Using PBEsol in CP2K 2026.2, we calculated the band gap of one candidate at a time, looking among 10 crystals that contain scandium for a value of 4.543 eV within 0.200 eV.

The mean atomic mass of each candidate was already known and was listed in the table below.

| candidate | structure | mean atomic mass (u) |
|---|---|---|
| CsScTeSe | Pmm2 | 96 |
| ScRh | CsCl type | 74 |
| ScPt | CsCl type | 120 |
| Y3ScO6 | R3 | 41 |
| Lu2ScAlO6 | R-3 | 52 |
| Sc3In2N5 | C2/m | 43 |
| Y2Sc2O | P4/mmm | 57 |
| MgSc2HfO6 | R3 | 39 |
| ScZnInC2 | P-4m2 | 50 |
| ScInN2 | P4/mmm | 47 |

Earlier data on crystals that contain scandium showed a higher mean atomic mass mostly paired with a smaller band gap. The next candidate was chosen with this in mind.

For the first candidate, CsScTeSe, the calculation gave 1.333 eV.

Since the value was below the target, the search moved to a lower mean atomic mass with Lu2ScAlO6, at 52 u, which gave 4.227 eV.

The linear estimate from the last two runs was a mean atomic mass of about 47 u. Among the crystals left, ScInN2, at 47 u, was nearest, and its calculation gave 0.421 eV.

The rule of thumb failed for ScInN2, whose result moved away from the target. Since mean atomic mass evidently did not settle the matter alone, we carried on. Since the value was below the target, the search moved to a lower mean atomic mass with MgSc2HfO6, at 39 u, which gave 4.608 eV.

This crystal fell within the tolerance, so the search was complete after four runs.